## Share of Pd replaced by Ag required for a target lattice parameter a in Pd (fcc)

Calculations with PBEsol in VASP determine the share of Pd replaced by Ag at which Pd (fcc) has a lattice parameter a of 3.881 Å, to within 0.001 Å. The available settings are limited to 0, 3.7, 6.25 and 12.5 %.

First run, at 0 %: 3.875 Å. The first run used the setting at one end of the range, and its value came out too low. That leaves only the settings on one side, so 3.7 % is tried next. It gives 3.879 Å. A straight line through the last two runs reaches the target at about 5.5 %. The nearest available setting, 6.25 %, gives 3.885 Å. The search stops with no accepted setting. The results for 3.7 % and 6.25 %, which are neighbouring settings, enclose the target of 3.881 Å, but both miss the tolerance. 3.7 % gives the nearest value, 3.879 Å. A linear estimate places the target near 4.5 %.